**Which of the crystals of space group Cm has the wanted mean nearest-neighbour distance**

Problem: find a crystal among 12 crystals of space group Cm with a mean nearest-neighbour distance of 1.5923 Å, within 0.0300 Å. Method: calculate the mean nearest-neighbour distance with PET-OMat-S in UPET 0.3.1, candidate by candidate.

Each candidate's mean atomic mass is already available, as the table shows.

| candidate | mean atomic mass (u) |
|---|---|
| Pd6Pt2SiGe7 | 97.82 |
| Zn3Cd3Te5Se | 104.20 |
| La6MgPb | 133.12 |
| TaCrN2 | 65.24 |
| GeSb2Te2S2 | 90.78 |
| NiCu4Ag | 70.12 |
| Ni2PdPt2 | 122.79 |
| CoNi2RuSi8 | 41.84 |
| Ga5Sb4As | 91.06 |
| Zn2Cd3S5 | 62.83 |
| AlB5P2N4 | 16.58 |
| NbVMoO6 | 37.31 |

Earlier results for crystals of space group Cm show that those with a higher mean atomic mass mostly have a larger mean nearest-neighbour distance. This guides the choice.

1. The first candidate is GeSb2Te2S2, with a mean nearest-neighbour distance of 2.5937 Å.
2. The result is above the target. We therefore turn to a crystal with a lower mean atomic mass, namely AlB5P2N4 (16.58 u), and obtain 1.5957 Å.

The search is therefore complete after two runs, and this crystal is the answer.